Choosing the pressure that gives Pt3Sn (Cu3Au type) a wanted lattice parameter a

This search concerns Pt3Sn (Cu3Au type) and its lattice parameter a. The target is 4.0110 Å, with a tolerance of 0.0020 Å. The setting to vary is the pressure, and the runs use PBE in VASP 6.6.1. Calculations are available only at 0, 2, 4, 6 and 8 GPa.

The search starts at 0 GPa. The result is 4.0605 Å.

The current value is too high. From physics, pressure usually shortens the lattice parameters. The search therefore moves to 2 GPa. This run gives 4.0472 Å.

A straight line through the two latest runs suggests about 7.4 GPa. The run is made at 8 GPa, the closest available setting. It gives 4.0114 Å.

That meets the target of 4.0110 Å. No further runs are needed.